The aim was to find the share of Se replaced by Te at which the lattice parameter a of Ga2SeS (single layer) reached 3.796 Å within 0.010 Å. This was determined from r2SCAN calculations in VASP. The grid of settings comprised 0, 25, 50, 75 and 100 % only.

Starting at 75 %, we obtained 3.822 Å. A second run was needed to determine the direction, because the value was too high. At 25 % it gave 3.730 Å. According to a linear estimate based on the last two runs, the target lay at about 61 %. The next run was therefore made at 50 %, giving 3.771 Å. The settings 50 % and 75 % are neighbours, and the target of 3.796 Å lay between their results. Neither result fell within the tolerance, so the search ended without a match. The closest was 50 % at 3.771 Å. A linear estimate between the two put the target near 62 %.